Target mean nearest-neighbour distance for Hf2Ti3C5 (R-3m): search over the biaxial strain in the (0001) plane

This section finds the biaxial strain in the (0001) plane that gives Hf2Ti3C5 (R-3m) a mean nearest-neighbour distance of 2.222 Å. The tolerance is 0.001 Å. PBE calculations in VASP 6.6.1 are used. Only the settings -1, -0.5, 0, +0.5 and +1 % can be used.

At +1 %, the first run gives 2.238 Å. The value so far is too high. Since stretching a crystal usually moves its atoms apart, the next setting is +0.5 %. It gives 2.233 Å. From a straight line through the last two points, the target lies at about -0.60 %. The run at -0.5 % gives 2.222 Å. This is within the tolerance, so the search ends.